## Tuning the volume per atom of SiSn (wurtzite) by varying the biaxial strain in the (0001) plane

Here it is shown how the biaxial strain in the (0001) plane can be found at which the volume per atom of SiSn (wurtzite) equals 27.591 Å³ to within 0.030 Å³. Each run is a calculation with PBE in GPAW. For this question, the settings at which runs can be carried out are -0.5, 0, +0.5 and +1 %, and no others.

First, the calculation is run at 0 %, giving 27.826 Å³.

A value that is too high has been obtained. As stretching a crystal usually gives it more volume, the next run is made at -0.5 %. This run yields 27.597 Å³.

This is within the tolerance, so the search is complete.